This workflow searches 14 films with (11-20) faces for one whose ionisation energy equals 6.34 eV to within 0.08 eV, calculating candidates one after another with PBEsol in CP2K 2026.2. These calculations start from structures relaxed in a preceding step with r2SCAN. Earlier calculations already provide the band gap for every candidate, and these values are collected in the following table.

```
candidate,crystal structure,film,band gap (eV)
ScGaN2(11-20),P3m1,8.4 Å,1.78
Zn4SeS3(11-20),P3m1,9.6 Å,2.22
Al2GaAs2P(11-20),P3m1,4.0 Å,1.92
SnPbTeSe(11-20),R3m,4.4 Å,1.08
MgZn4S5(11-20),R3m,3.9 Å,3.05
Al3Ga2Sb4P(11-20),R3m,8.5 Å,0.73
CaZn2P2(11-20),P-3m1,6.0 Å,0.77
MgZnO2(11-20),R3m,4.8 Å,1.97
AlGaIn3P5(11-20),R3m,6.1 Å,0.64
BaMgC2O6(11-20),R-3m,10.1 Å,3.79
Ga3In2As4P(11-20),R3m,4.1 Å,1.57
KLuS2(11-20),R-3m,4.0 Å,2.88
MgHfIn2O6(11-20),P-3m1,3.5 Å,2.07
Ga2SbAs(11-20),P3m1,4.2 Å,1.47
```

Earlier results for films with (11-20) faces indicate that a larger band gap mostly goes with a higher ionisation energy, and the workflow uses this to choose among the candidates.

The first calculation, for CaZn2P2(11-20), yields 4.34 eV. With the last result too low, MgZn4S5(11-20) is chosen next for its larger band gap of 3.05 eV. Its calculation gives 6.33 eV. The result matches the target of 6.34 eV within the tolerance, so the search stops with this crystal.